# Finding the biaxial strain in the (001) plane that gives ZrTiSn2S8 (C2/m) the wanted volume per atom

Goal: find the biaxial strain in the (001) plane at which ZrTiSn2S8 (C2/m) has a volume per atom of 21.12 Å³, give or take 0.06 Å³. Method: PET-OMAD-S in UPET 0.3.1. Calculations were possible at -3.6, -2.4, -1.2 and 0 %, and at no other settings.

The first calculation, at 0 %, gives 21.98 Å³.

The value so far is too high. Since stretching a crystal usually gives it more volume, the next run goes to −2.4 %, which gives 21.15 Å³. Good enough. The search ends here, after two runs in total.